The aim is to find the thickness of a hydrogen-capped film with (10-10) faces at which SiC (wurtzite) has a minimum direct gap of 3.414 eV to within 0.030 eV, using LDA in Quantum ESPRESSO 7.5. Before the calculations, the structures were relaxed using PBEsol. Only 5.3, 8, 10.7 and 13.3 Å can be used as settings for the runs.

We started at 13.3 Å, which gives 2.859 eV. The opening run used the end setting and fell short. Only one side of the range is left to try, so the next run uses 10.7 Å, giving 2.938 eV. The change was in the right direction but too small, so the next run is at 5.3 Å, giving 3.415 eV. This is close enough to 3.414 eV, and the search ends after three runs.

The runs described above are listed below in the order in which they were carried out.

| thickness (Å) | minimum direct gap (eV) |
|---|---|
| 13.3 | 2.859 |
| 10.7 | 2.938 |
| 5.3 | 3.415 |